To find the strain along [1-100] under uniaxial stress at which MnCo5Ni4 (P3m1) has a volume per atom of 10.47 Å³ (within 0.01 Å³), I ran a series of PBEsol calculations in the unnamed plane-wave code. Calculations can only be run at the following settings: -3, -1.5, 0, +1.5 and +3 %.

At -1.5 %, the calculation gives 10.26 Å³.
At this point the result is too low. It is known that stretching a crystal usually gives it more volume, so the search moves to +1.5 %. This gives 10.40 Å³.
A straight line through the last two runs reaches the target at about +3.0 %. The nearest available setting is +3 %, which gave 10.47 Å³.
This meets the target within the tolerance. The search is complete after three runs.